## Adjusting the biaxial strain in the (010) plane to set the volume per atom of ScVMo2 (P2/m)

We sought the biaxial strain in the (010) plane at which ScVMo2 (P2/m) had a volume per atom of 16.1 Å³, within 0.1 Å³, and answered the question with PBEsol in GPAW. No settings other than -1.5, 0, +1.5 and +3 % could be used for the runs.

Starting at 0 %, the calculation gave 15.7 Å³.

Because stretching a crystal usually gives it more volume, and the value up to this point was too low, +3 % was taken as the next setting. It yielded 16.1 Å³.

With this value inside the tolerance, the search was complete after two runs.